Solving for the strain along [001] under uniaxial stress at which TaVMoO8 (Cm) reaches a target minimum direct gap

At which strain along [001] under uniaxial stress does the minimum direct gap of TaVMoO8 (Cm) come to 1.57 eV, within 0.01 eV? We answer this with PBEsol calculations in the unnamed plane-wave code. We can run the calculation at -2, -1, 0, +1 and +2 %, and at no other setting.

At 0 %, the first run yields 1.53 eV.

The result falls short of the target. We need a second point to see the trend. At -2 %, the value is 1.61 eV.

A straight line through the last two runs reaches the target at about -1.0 %. The nearest available setting is -1 %. It gives 1.56 eV.

That lies within the tolerance. The search took three runs.